### Selecting from crystals that contain lutetium by effective hole mass

PBEsol calculations in GPAW 26.7.0, one candidate at a time, are used to find which of 10 crystals that contain lutetium reaches an effective hole mass of 1.1 mₑ within 0.1 mₑ. Previously calculated band gaps of the candidates are given below.

```
candidate,band gap (eV)
LuY2ScO6 (P-6m2),3.030
LuYGe2O7 (C2),3.838
LuScS3 (Pnma),1.471
LuScTa2O8 (P2),4.055
LuAgSe2 (P2_12_12_1),0.988
La2Lu2N3F3 (Pm),1.172
LuScB2S6 (R-3),1.555
LuPO4 (I4_1/amd),5.986
LuAuO2 (P6_3/mmc),2.187
LuTa2AlO8 (Immm),2.467
```

Among crystals that contain lutetium, a larger band gap has mostly gone with a larger effective hole mass in earlier results, and this guides the search.

We start with LuYGe2O7, whose effective hole mass comes out as 2.3 mₑ.

Too high. A smaller band gap is needed, so LuScS3 (band gap 1.471 eV) is calculated, giving 0.5 mₑ.

The linear estimate is a band gap of about 2.260 eV. LuAuO2, whose band gap is 2.187 eV, comes nearest and gives 0.7 mₑ.

Since the value lies below the target, we turn to LuY2ScO6, whose band gap is larger at 3.030 eV. It gives 1.1 mₑ.

This crystal meets the target of 1.1 mₑ, ending the search after four runs.